Which of 10 crystals of two elements has a longitudinal speed of sound of 4.253 km/s, within 0.200 km/s? To answer this, I calculated the longitudinal speed of sound of one candidate after another with MACE-MPA-0 in MACE 0.3.16.

Earlier calculations provide the volume per atom for each candidate, as listed in the following table.

| candidate | volume per atom (Å³) |
|---|---|
| CsBi2 (cubic Laves) | 39.19 |
| FeCo4 (I4/mmm) | 11.21 |
| GeS (R3m) | 21.01 |
| NaSb (P4/mmm) | 26.49 |
| ZrRh (CsCl type) | 18.03 |
| Si5Ge (C2/m) | 21.00 |
| CoPd8 (I4/mmm) | 15.05 |
| FeN (rock salt) | 8.53 |
| Hg3P2 (Ia-3) | 25.43 |
| Sc4O (Pm-3m) | 19.04 |

I picked the next candidate using a trend seen in earlier results for crystals of two elements, where those with a larger volume per atom mostly have a lower longitudinal speed of sound.

1. Starting with FeCo4, I obtain 5.436 km/s.
2. To bring the result down, I turned to ZrRh, which has a larger volume per atom of 18.03 Å³. Its result is 4.746 km/s.
3. The last two results, joined by a straight line, point to a volume per atom of about 22.90 Å³. Among those left, GeS is closest, at 21.01 Å³. It yields 4.191 km/s.

That is within the tolerance of the target, and I stopped the search at this crystal.